### Finding the biaxial strain in the (001) plane that sets the density of TaNbO5 (Pmn2_1)

For TaNbO5 (Pmn2_1), the biaxial strain in the (001) plane is changed until the density is 5.73 g/cm³, within 0.01 g/cm³. All runs are done with PBE in VASP. Only the values 0, +0.8, +1.6 and +2.4 % can be sampled in the calculations.

The first run, at +1.6 %, gives 5.79 g/cm³.
The value so far is too high. We know that stretching a crystal usually lowers its density. The next run therefore used +2.4 %. It gave 5.74 g/cm³.
This is within the tolerance of the target. The search ends here.